At what pressure does the density of NaScHf2O6 (Pmm2) come to 6.39 g/cm³, within 0.01 g/cm³? The runs below, done with PET-MAD-S 1.6 in UPET, answer this. Keep in mind that we can run it at 0, 1.5, 3 and 4.5 GPa, and at no other setting.

Starting at 0 GPa, the result was 6.36 g/cm³.

Up to now the value is too low. It is known that pressure raises the density. Following that, the search moves on to 3 GPa, where the result is 6.49 g/cm³.

Between 0 GPa and 3 GPa the result passes the target, so 1.5 GPa was next. It came out at 6.43 g/cm³.

So no available setting works here. The results for the neighbouring settings 0 GPa and 1.5 GPa bracket 6.39 g/cm³, but both miss the tolerance. 0 GPa is the closer one, giving 6.36 g/cm³. If we join the two results with a straight line, it reaches 6.39 g/cm³ at about 0.6 GPa.